Dependence of the lattice parameter b of TaW (Cmmm) on share of W replaced by Fe

The aim is to find the share of W replaced by Fe at which the lattice parameter b of TaW (Cmmm) reaches 4.5236 Å, within 0.0030 Å. This is determined by calculations with EAM in LAMMPS 22 Jul 2025. Only the settings 0, 6.25, 12.5 and 25 % can be used for the runs.

An initial calculation at 6.25 % resulted in 4.5448 Å.

Being above the target, this value calls for a second run to show which way to go. At 12.5 %, 4.5226 Å was obtained. With this result inside the tolerance, the search was concluded after two runs.